A target effective hole mass among crystals of four elements

Here 15 crystals of four elements are searched for an effective hole mass of 1.061 mₑ, within 0.060 mₑ, with one candidate at a time calculated by HSE06 in VASP 6.6.1. Listed below is the band gap of each candidate, taken from earlier calculations.

| candidate | structure | band gap (eV) |
|---|---|---|
| SrMg2AsP | P3m1 | 2.00 |
| AlGaTl2Se4 | I-42m | 1.10 |
| Ca2Mg4Se3S3 | P2/m | 3.56 |
| Mg2GaAgS4 | I-42m | 3.30 |
| ScTaSn2O6 | Fm-3m | 2.77 |
| Ga4Ge2SeS | I-4 | 1.28 |
| In2Ag2TeSe3 | C2 | 0.96 |
| LiMg2AlSe4 | I-42m | 3.87 |
| CaAlAsO | P6_3mc | 2.88 |
| Cu3AgSb4S8 | Pm | 1.62 |
| CuCSN | P6_3mc | 3.49 |
| AlCd2CuTe4 | I-42m | 1.79 |
| ZnSiAsP | I2_12_12_1 | 1.87 |
| LiAgB2S4 | I-4 | 3.06 |
| CdCu2SiTe4 | I-42m | 1.31 |

Among crystals of four elements, a larger band gap has mostly gone with a larger effective hole mass in earlier results, and this guides the search.

The search starts with SrMg2AsP, which gives 0.313 mₑ.

The value falls short, so the choice falls on a larger band gap: Mg2GaAgS4 (3.30 eV) yields 1.919 mₑ.

A straight line through the last two results puts the target at a band gap of about 2.61 eV. Of those left, ScTaSn2O6 comes nearest (2.77 eV), and it gives 0.395 mₑ.

By a linear estimate from the last two results, the target corresponds to a band gap of about 3.00 eV. The closest remaining candidate, LiAgB2S4 at 3.06 eV, gives 1.022 mₑ.

Since this is within the tolerance of the target value, this crystal is the one that was looked for, found after four runs.